### A chosen effective hole mass sought among crystals of two elements

Among 12 crystals of two elements, one with an effective hole mass of 0.506 mₑ, within 0.020 mₑ, was to be found. Candidates were calculated one at a time with rSCAN in VASP. The band gap of each candidate is known from earlier calculations and is listed below.

```
candidate           band gap (eV)
GaAs (wurtzite)              0.89
CaSe (rock salt)             2.49
SrSe (rock salt)             2.61
ZnO (zinc blende)            1.14
BN (wurtzite)                5.74
SiC (zinc blende)            1.74
CdTe (wurtzite)              1.14
SiSn (zinc blende)           0.75
Si3Ge7 (R3m)                 0.69
CsO (Immm)                   2.10
BAs (wurtzite)               1.34
BaSe (rock salt)             2.35
```

Earlier results for crystals of two elements show that those with a larger band gap mostly have a larger effective hole mass, and this was used to guide the choice of candidates.

The search was started with GaAs, which gave 0.133 mₑ. Too low a result was obtained, and the next candidate, BaSe, was picked for its larger band gap of 2.35 eV. Its result is 0.526 mₑ. This crystal is therefore the one that was looked for, and the search was ended there.